Controlling the uniaxial stress of ZnIn2O4 (spinel) with the strain along [001] under uniaxial stress: a worked exercise

Exercise: find the strain along [001] under uniaxial stress for which the uniaxial stress of ZnIn2O4 (spinel) equals 3.08 GPa to within 0.30 GPa. We use PET-MAD-S 1.6, as implemented in UPET. Runs are possible only at the settings -2.4, -1.2, +1.2 and +2.4 %.

We begin at -1.2 %. The result is -1.52 GPa. Physics helps here: more stretching needs more tensile stress. The current value is too low. So we move to +2.4 %. Its result is 3.13 GPa. The value matches the target within the tolerance. The search is complete after two runs.